### Finding the biaxial strain in the (0001) plane at which WPb2 (P6_222) reaches a wanted density

Using VASP with PBEsol, we search for the biaxial strain in the (0001) plane at which the density of WPb2 (P6_222) equals 15.637 g/cm³, allowing 0.040 g/cm³. Runs can be performed at -2, -1, 0, +1 and +2 %, but not at any intermediate setting.

Starting at 0 %, we obtain 15.283 g/cm³. Given that stretching a crystal usually lowers its density, we step from a result that is too low to -2 %. There we find 15.643 g/cm³. The result falls within the tolerance, and no further runs are needed. By interpolation, the setting for exactly 15.637 g/cm³ is close to -1.97 %.